Tuning the lattice parameter a of Cr2Br3Cl3 (single layer) by share of Cl replaced by I

Target: a lattice parameter a of 6.20 Å for Cr2Br3Cl3 (single layer), within 0.03 Å. Setting varied: share of Cl replaced by I. Method: r2SCAN in GPAW. Keep in mind that the calculations are available at 0, 33.3, 66.7 and 100 % and at no other settings.

Starting at 100 %, we obtain 6.72 Å.

Starting from an extreme setting, the first result was too high. Settings on that side are exhausted by definition, so we move inward to 66.7 %. The result there is 6.55 Å.

We moved toward the target but did not reach it, so we continue to 33.3 %. The result is 6.42 Å.

Since the last step moved toward the target without reaching it, we go further, to 0 %, and obtain 6.21 Å.

With 6.21 Å at 0 %, the value is close enough to 6.20 Å, and the search ends.